### Search over pressure for the lattice parameter a of TiCu4S4 (I-42m)

At which pressure does the lattice parameter a of TiCu4S4 (I-42m) reach 5.2555 Å, within 0.0100 Å? Calculations with LDA in VASP answer this. Values are available at 0, 5, 10 and 20 GPa. Other settings have no entries.

We start at 0 GPa. This gives 5.3022 Å. The current value is too high. The next setting is 5 GPa, because pressure usually shortens the lattice parameters. The result is 5.2288 Å. The search ends without a match. The target, 5.2555 Å, falls between the results for 0 GPa and 5 GPa. These are neighbouring settings, but neither is close enough. 5 GPa comes closest, at 5.2288 Å. Linear interpolation puts the target near 3.2 GPa.